# Reaching a chosen minimum direct gap in SnSiO4 (R-3m) by adjusting pressure

At which pressure does the minimum direct gap of SnSiO4 (R-3m) reach 2.695 eV, within 0.040 eV? To answer this, calculations with PBEsol in CP2K are run at several settings. A run is possible at each of 0, 2, 4 and 8 GPa, and these are the only settings we can use.

A first calculation at 8 GPa returns 3.232 eV. An extreme setting was used for the first run, and the value it produced is too high. This leaves settings on one side only, and the natural next step is 4 GPa. That run gives 2.884 eV. If the last two results are joined by a straight line, the target falls at about 1.8 GPa. The closest setting on offer is 2 GPa, which gives 2.685 eV. This lies within the tolerance of the target, so the search ends here.

The table below lists all of the runs described above, in the order in which they were made.

```
pressure (GPa)  minimum direct gap (eV)
8                                 3.232
4                                 2.884
2                                 2.685
```